Sought is the pressure at which NiCu3Ag2Sn2 (R3m) has a lattice parameter c of 21.962 Å (within 0.020 Å). Calculations with PBE in VASP are used for this. No settings other than 0, 1.5, 3 and 4.5 GPa are accessible for the runs.

The first run is made at 0 GPa, and 22.347 Å is obtained.

Because pressure usually shortens the lattice parameters, a value that is too high indicates on which side the next setting should lie. The setting 1.5 GPa was taken and yielded 22.194 Å.

The direction was right, but the step was too short. A run further on, at 4.5 GPa, gives 21.951 Å.

The result lies close enough to the target, and no further runs are needed. In total, three runs were made.